# Search over biaxial strain in the (100) plane for a given minimum direct gap in SnO2 (rutile)

The aim is to find the biaxial strain in the (100) plane at which the minimum direct gap of SnO2 (rutile) comes to 1.45 eV, within 0.03 eV, using PBEsol calculations in VASP 6.6.1. Calculations can be carried out only at the following settings: -3.6, -2.4, -1.2 and 0 %.

Starting at -2.4 %, the result is 1.22 eV. Too low so far. With only one run the direction is unknown, so -3.6 % is tried next and gives 1.45 eV. This meets the target of 1.45 eV within the tolerance, and no further runs are needed after two runs.